To locate the pressure at which InAlN2 (P3m1) attains a density of 5.525 g/cm³ within 0.010 g/cm³, we performed PBE calculations in GPAW at several settings. The setup permits computations at 0, 1.5, 3, 4.5 and 6 GPa, and no further settings are included in the series.

A first calculation at 0 GPa gives a value of 5.324 g/cm³. As the current result is too low and pressure raises the density, the search continues on the side this indicates, with 3 GPa. That run gives 5.426 g/cm³. The linear estimate from the last two runs places the target at roughly 5.9 GPa, so the next run is made at 6 GPa, the nearest setting available. It gives 5.522 g/cm³. The result therefore agrees with the target of 5.525 g/cm³ within the tolerance, and no further runs are needed.